## Tuning the mean nearest-neighbour distance of CuAgCl2 (R-3m) by pressure

Calculations with PBEsol in the unnamed code are used to find the pressure at which the mean nearest-neighbour distance of CuAgCl2 (R-3m) comes to 2.429 Å, to within 0.006 Å. Calculations are available only at 0, 4, 8, 12 and 16 GPa.

The first run, at 0 GPa, gives 2.555 Å.
Because pressure usually brings the atoms closer together, a value that is too high points to 4 GPa as the next setting. This run gives 2.510 Å.
A straight line through the two most recent results suggests the target near 11.2 GPa. The closest available setting is at 12 GPa, and there the value is 2.448 Å.
A linear estimate from the last two runs places the target at about 14.5 GPa. The run is made at 16 GPa, the nearest available setting, and gives 2.426 Å.
This is within the tolerance of the target, and the search ends here.